# Finding a target mean nearest-neighbour distance among crystals of space group Pm

Among 10 crystals of space group Pm, we look for a mean nearest-neighbour distance of 2.3348 Å. A deviation of up to 0.0200 Å is accepted. Candidates are calculated one by one with PET-OMat-S+D3(BJ), using UPET.

Each candidate has a known mean atomic mass, as follows:

```
candidate    mean atomic mass (u)
Hf2TeSeS2                   104.6
Hf2GeN4                      69.4
Mg4Zn4Te7Se                  83.2
ZrHfS6                       57.8
Bi4SeS3Cl4                   96.1
AlIn3Sb4                    107.3
ZrHfP2Cl2                    67.1
MgHgSe2                      95.7
AlIn3As4                     83.9
AlIn3P4                      61.9
```

For crystals of space group Pm, a higher mean atomic mass mostly means a larger mean nearest-neighbour distance. We use this to choose the next candidate.

For AlIn3P4, the first candidate, the mean nearest-neighbour distance is 2.4514 Å.

Above the target. Next candidate: ZrHfS6, with a lower mean atomic mass of 57.8 u. Result: 2.3312 Å.

This is the crystal we wanted. It took two runs.